At which pressure does HfB2 (P6/mmm) have a maximum zone-centre phonon frequency without LO shift of 834 cm⁻¹, within 4 cm⁻¹? To be answered by PET-MAD-S 1.6 calculations in UPET. Runs are available only at 0, 2.5, 5, 7.5 and 10 GPa.

Initial setting 5 GPa, result 800 cm⁻¹. To see which way to go from a value that is too low, run at 10 GPa. It gives 843 cm⁻¹. Target lies between the results at 5 GPa and 10 GPa. Next run at 7.5 GPa: 822 cm⁻¹. The two neighbouring settings 7.5 GPa and 10 GPa bracket the target of 834 cm⁻¹, yet both results are outside the tolerance, so the search stops here. Nearest result: 843 cm⁻¹, for 10 GPa. Linear estimate of where the target would be reached: 8.9 GPa.

Table of runs, in the sequence in which they were carried out:

| pressure (GPa) | max. phonon at Γ, no LO shift (cm⁻¹) |
|---|---|
| 5 | 800 |
| 10 | 843 |
| 7.5 | 822 |